# Picking one of the crystals of space group P-62m by its elastic constant C33

Among 15 crystals of space group P-62m, I looked for one with an elastic constant C33 of 260 GPa to within 20 GPa. The calculations were done with PBEsol in the unnamed code, one candidate at a time.

The table below lists the mean nearest-neighbour distance for each candidate, taken from earlier calculations.

```
candidate    mean nearest-neighbour distance (Å)
TiNiGe                                      2.45
Fe6Si2B                                     2.23
Ta2MoN3                                     2.05
ZrHfSn                                      2.89
Rh5Mo                                       2.66
NiRu2                                       2.57
Ca3Ag3SbAs2                                 2.84
TaMo2N3                                     2.18
W6Si2Ge                                     2.58
BaI2                                        3.50
ScIrSb                                      2.72
Cs5AgTe3                                    3.30
Zr3Al3Cu2Pt                                 2.60
Zr3Al3NiCu2                                 2.56
Zr3Al3Cu2Pd                                 2.60
```

For crystals of space group P-62m, earlier results suggest that the mean nearest-neighbour distance and the elastic constant C33 mostly move in opposite directions: a larger mean nearest-neighbour distance tends to mean a lower elastic constant C33. I chose the candidates with this in mind.

The first calculation, for Cs5AgTe3, gave 14 GPa. Too low, so the search moved to a smaller mean nearest-neighbour distance. The next candidate, ZrHfSn with 2.89 Å, gave 149 GPa. Drawing a straight line through the last two results, the target should lie near a mean nearest-neighbour distance of 2.55 Å. The closest remaining candidate is Zr3Al3NiCu2 (2.56 Å), which gave 195 GPa. A linear estimate from the last two results points to a mean nearest-neighbour distance of about 2.09 Å. I took Ta2MoN3, the nearest of those left with 2.05 Å, and got 650 GPa. The linear estimate from the last two results is a mean nearest-neighbour distance of about 2.49 Å. The remaining candidate nearest to that is TiNiGe, at 2.45 Å, and it gave 261 GPa. That matches the target of 260 GPa within the tolerance, so this is the crystal I was looking for. It took five runs to find it.